Screening films that contain ruthenium by surface energy

Which of 11 films that contain ruthenium gives a surface energy of 0.74 J/m²? We accept results within 0.06 J/m². Calculations use PBE in VASP, one candidate at a time. Earlier calculations give the mean nearest-neighbour distance of each candidate. The table below lists them.

```
candidate          crystal structure    film  mean nearest-neighbour distance (Å)
MgRuN2(11-20)                    R3m   4.9 Å                                1.897
TiTaCoRu(110)                   P4mm   4.4 Å                                2.457
Ni2Ru2SiGe(11-20)               P3m1   4.1 Å                                2.425
RuWO4(100)                      Cmmm  10.2 Å                                1.934
Ti2RuRe(110)                 Heusler   4.4 Å                                2.542
Ru2Sb2TeS(001)                  P2_1   6.0 Å                                2.429
RuMoP(10-10)                   P-62m  21.0 Å                                2.354
CoIrRu(100)                     Imm2   4.0 Å                                2.467
Al2CoPtRu2(110)                 P4mm   4.1 Å                                2.442
IrRu(110)                     P4/mmm   5.7 Å                                2.649
Mg3Ru2(001)                   P4_132   3.5 Å                                2.628
```

We pick candidates using earlier results for films that contain ruthenium. In that group, mean nearest-neighbour distances and surface energies mostly rise together. We start with IrRu(110). The result is 3.09 J/m². Above target. The next choice is MgRuN2(11-20), with a smaller mean nearest-neighbour distance of 1.897 Å. Its result is 0.71 J/m². The result is close enough to the target. So this crystal is the one we wanted.